Our task is to find the biaxial strain in the (0001) plane at which GaInN2 (P3m1) has a mean nearest-neighbour distance of 2.0093 Å, within 0.0010 Å. Calculations with PBE, run in VASP, will answer it. The choice is restricted to -1, 0, +1 and +2 %, since these are the only settings at which a run can be made.

Our first calculation is made at 0 %. It gives 2.0174 Å. So far the value is too high. Physics gives a clear hint here: stretching a crystal usually moves its atoms apart. Following that hint, we move to −1 % and obtain 2.0100 Å. This is within the tolerance, and the search ends here after two runs.